Finding the shear strain between [001] and [110] that gives SrTiO3 (cubic perovskite) the wanted minimum direct gap

The question here is at which shear strain between [001] and [110] the minimum direct gap of SrTiO3 (cubic perovskite) reaches 2.113 eV, within 0.010 eV. We answer it with LDA calculations in Quantum ESPRESSO. Only a fixed set of settings is available for runs, namely 0, +1.5, +3 and +4.5 %.

We start at 0 % and get 2.178 eV.

The first run already used the setting at one end of the range, and the result came out too high. That leaves only the settings on one side, so the next run uses +1.5 %, which gives 2.110 eV.

The target of 2.113 eV is met within the tolerance, and the search ends here.